**Tuning the band gap of ZrSi3O8 (P3) by strain along [0001] under uniaxial stress**

Goal: a band gap of 5.02 eV for ZrSi3O8 (P3), within 0.01 eV, set by strain along [0001] under uniaxial stress. All runs are PBE calculations in GPAW 26.7.0. Calculations can be set up at -0.8, 0, +0.8 and +1.6 % and at no other settings.

Run 1 is at 0 %: 5.07 eV. Above target, direction unknown. Next run at +0.8 %: 5.02 eV. With this result inside the tolerance, the search ends. It took two runs.